Problem: which of 11 crystals of space group P4/mmm has a mean nearest-neighbour distance of 2.1268 Å, within 0.0200 Å? The mean nearest-neighbour distance is calculated with MACE-MPA-0 in MACE 0.3.16, one candidate at a time. The table gives the known mean atomic mass of the candidates:

```json
[
  {"candidate": "Ba2CaTi3O9", "mean atomic mass (u)": 40.2},
  {"candidate": "SrLiO2", "mean atomic mass (u)": 31.6},
  {"candidate": "ZrMoC2", "mean atomic mass (u)": 52.8},
  {"candidate": "Mn6InAuC2", "mean atomic mass (u)": 66.5},
  {"candidate": "Ti2AlCu", "mean atomic mass (u)": 46.6},
  {"candidate": "LiAgO", "mean atomic mass (u)": 43.6},
  {"candidate": "Sr2VInO6", "mean atomic mass (u)": 43.7},
  {"candidate": "HfNbSn2O6", "mean atomic mass (u)": 60.5},
  {"candidate": "YScAs2", "mean atomic mass (u)": 70.9},
  {"candidate": "Fe4CoNi2Pt", "mean atomic mass (u)": 74.3},
  {"candidate": "NbGaPb2O6", "mean atomic mass (u)": 67.3}
]
```

Guide for the choice: in earlier results for crystals of space group P4/mmm, the mean nearest-neighbour distance is mostly larger where the mean atomic mass is higher.

For HfNbSn2O6, the first candidate, the calculation gives 2.2204 Å. Since the value is too high, the search moves to a lower mean atomic mass. The choice is ZrMoC2 (52.8 u), which gives 2.2649 Å. With ZrMoC2, the result moved away from the target, which the rule of thumb did not predict. Mean atomic mass is not everything, and the search continues. Since the value is too high, the search moves to a lower mean atomic mass. The choice is Sr2VInO6 (43.7 u), which gives 2.1217 Å. Match found. The search is complete after three runs.